Among 16 crystals that contain mercury, a crystal with a mean nearest-neighbour distance of 2.4443 Å within 0.0200 Å is sought. The mean nearest-neighbour distance is calculated for one candidate at a time, with r2SCAN+SOC in the unnamed plane-wave code. Values of mean atomic mass, already known, are tabulated for the candidates below.

```
candidate      structure  mean atomic mass (u)
Zn3HgTe4           P-43m                 113.4
Cu2HgPbTe4         I-42m                 130.7
ZnCdHgSe3           P3m1                 102.5
LiCuHgPbTe4          I-4                 123.6
CdHgTeS             P3m1                 118.2
HgPbS2             P-4m2                 118.0
Ta2HgMo          Heusler                 164.6
BeCdHgSe3           P3m1                  93.2
HgZnTe2           P6_3mc                 130.3
Zn3HgTe2SeS           Cm                  95.4
HgGeTeS           P4/mmm                 108.2
CdHgTeS           P4/mmm                 118.2
HgPbTeS           P4/mmm                 141.9
ZnHgSe2           P6_3mc                 106.0
CdHgSnSe3           P3m1                 111.4
HgSe         zinc blende                 139.8
```

A trend is known from earlier results for crystals that contain mercury: a higher mean atomic mass mostly goes with a larger mean nearest-neighbour distance. It is applied here to guide the choice.

A value of 2.6964 Å is calculated for the first candidate, HgZnTe2. As the last value lies above the target, Zn3HgTe2SeS, with a lower mean atomic mass of 95.4 u, follows. It yields 2.4865 Å. With the result too high, BeCdHgSe3 is calculated next, as its mean atomic mass of 93.2 u is lower. The value obtained is 2.4369 Å. This result is close enough to 2.4443 Å, and the crystal is taken as the one sought. In total, three runs were made.